## The volume per atom of Si3GeO8 (Immm) as a function of biaxial strain in the (001) plane

At which biaxial strain in the (001) plane does the volume per atom of Si3GeO8 (Immm) come to 8.605 Å³, within 0.020 Å³? I answered this with MACE-MPA-0 calculations in MACE 0.3.16. Runs can be done at 0, +0.75, +1.5 and +2.25 % and at no other setting.

The first run, at 0 %, gave 8.491 Å³. The current value is too low. Stretching a crystal usually gives it more volume, so I chose +1.5 % as the next setting. It gave 8.709 Å³.

A straight line through the last two runs reaches the target at about +0.78 %. The nearest setting available is +0.75 %, and it gave 8.600 Å³. So +0.75 % is the setting I was looking for: it gives 8.600 Å³. The search ended after three runs.

The table below lists every run described above, in the order in which I made them.

| strain (%) | volume per atom (Å³) |
|---|---|
| 0 | 8.491 |
| 1.5 | 8.709 |
| 0.75 | 8.600 |